Which of 10 crystals of space group R3m reaches a band gap of 0.98 eV within 0.10 eV? We answer this by calculating each candidate in turn with DD-r2SCANH in the unnamed code. A relaxation with r2SCAN precedes these calculations and fixes the structures.

The known mean atomic mass of all candidates appears in the table below.

```
candidate,mean atomic mass (u)
Al2In3P5,55
Al2Ga3P5,42
Al2Ga3N5,33
SiC,20
Al2In3As5,77
AlGa4P5,46
Al2Ga3Sb5,87
Al2In3Sb5,101
Al2Ga3As5,64
AlGa4Sb5,91
```

Earlier work on crystals of space group R3m shows the band gap mostly falling as the mean atomic mass rises, so candidates with a higher mean atomic mass are expected to have a smaller band gap.

We begin with Al2Ga3N5, which gives 4.42 eV. Too high. The next candidate, Al2In3Sb5, has a higher mean atomic mass (101 u) and yields 0.91 eV. It is the crystal the search is after, so no further candidate is checked.